**Choosing among crystals of space group Pm-3m by density**

Exercise: which of 16 crystals of space group Pm-3m has a density of 5.60 g/cm³, within 0.20 g/cm³? The density is calculated with PBEsol in VASP, one candidate at a time.

The mean atomic mass of each candidate is already known. It is listed below.

```json
[
  {"candidate": "Ce3ZrO8", "mean atomic mass (u)": 53.3},
  {"candidate": "NaAg3Cl4", "mean atomic mass (u)": 61.1},
  {"candidate": "Mg3SnO", "mean atomic mass (u)": 41.5},
  {"candidate": "Pt4SeS3", "mean atomic mass (u)": 119.4},
  {"candidate": "GaCu3N", "mean atomic mass (u)": 54.9},
  {"candidate": "Ca4SeS3", "mean atomic mass (u)": 41.9},
  {"candidate": "K4HI3", "mean atomic mass (u)": 67.3},
  {"candidate": "Al4Te3S", "mean atomic mass (u)": 65.3},
  {"candidate": "CsRb3F4", "mean atomic mass (u)": 58.2},
  {"candidate": "Li3TlSe3", "mean atomic mass (u)": 66.0},
  {"candidate": "Sn3PbSe4", "mean atomic mass (u)": 109.9},
  {"candidate": "Mg8SiGe3", "mean atomic mass (u)": 36.7},
  {"candidate": "Mg8SiPb3", "mean atomic mass (u)": 70.3},
  {"candidate": "Ba3GeO", "mean atomic mass (u)": 100.1},
  {"candidate": "La3TlC", "mean atomic mass (u)": 126.6},
  {"candidate": "La3ScAs4", "mean atomic mass (u)": 95.2}
]
```

Earlier results for crystals of space group Pm-3m show that those with a higher mean atomic mass mostly have a higher density. We use this to choose the next candidate. The search begins with La3TlC, which gives 7.64 g/cm³. The value is above the target. The next candidate should have a lower mean atomic mass. We take Ba3GeO, whose mean atomic mass is 100.1 u. The result is 5.58 g/cm³. This crystal is the one we were looking for.